## Films with (100) faces: selection by ionisation energy

Calculations with PBE+D3(BJ) in CP2K are made for one candidate at a time to find which of 9 films with (100) faces has an ionisation energy of 3.075 eV to within 0.080 eV. All structures were first relaxed with r2SCAN and then used as input. Earlier calculations give the following values of band gap for the candidates.

```
candidate	crystal structure	film	band gap (eV)
BaCdPF(100)	P4/nmm	6.6 Å	0.9
Mg2Ge3O8(100)	C2/m	14.6 Å	3.1
Al4GaP5(100)	Imm2	7.8 Å	1.5
Ca4P2O(100)	I4/mmm	4.5 Å	1.3
AlGa4As5(100)	Imm2	8.1 Å	1.1
AlGa2Sb2As(100)	Imm2	4.3 Å	0.9
SrBiClO2(100)	Cmcm	5.7 Å	2.2
AlGa2N3(100)	Imm2	6.3 Å	1.9
GaAlN2(100)	P-4m2	4.7 Å	1.4
```

In earlier results for films with (100) faces, band gaps and ionisation energies mostly moved in the same direction: a larger band gap, a higher ionisation energy. This trend guides the selection here.

1. First candidate: Mg2Ge3O8(100). Calculated ionisation energy: 5.447 eV.
2. Since the result is above target, Ca4P2O(100) is chosen for its smaller band gap of 1.3 eV. It gives 3.102 eV.

That matches the target of 3.075 eV, so this crystal is the one sought. The search is complete after two runs.